The question addressed here is what share of Ga replaced by Al gives Ga2AsP (P2_1/m) a mean nearest-neighbour distance of 2.3579 Å, to within 0.0004 Å. Each step is a calculation with HSE06, carried out in the unnamed code. The available settings are limited to 0, 25, 62.5, 75 and 100 %.

At 75 %, the starting point, the result is 2.3620 Å.

The value is above the target. With only one point the direction is unclear, so 100 % is tried next, giving 2.3635 Å.

Drawing a straight line through the last two results puts the target near 7 %. At 0 %, the nearest setting available, the value is 2.3550 Å.

From a linear estimate the target should lie at roughly 34 %. The run is made at 25 %, the closest available setting, and returns 2.3576 Å.

This is within the tolerance of the target, so the search ends here.